At which biaxial strain in the (0001) plane does the mean nearest-neighbour distance of CrNiAs2 (P-3m1) come to 2.4257 Å, within 0.0008 Å? This question is addressed by PBEsol calculations performed with VASP 6.6.1. No settings other than -0.5, 0, +0.5 and +1 % were included in the calculations.

The search begins at 0 %, where the value is 2.4151 Å. The present value is too low. Because stretching a crystal usually moves its atoms apart, the appropriate next setting is +1 %, and this yields 2.4259 Å. Agreement with 2.4257 Å is thus achieved within the tolerance, concluding the search after two runs. Interpolation indicates that exactly 2.4257 Å corresponds to roughly +0.981 %.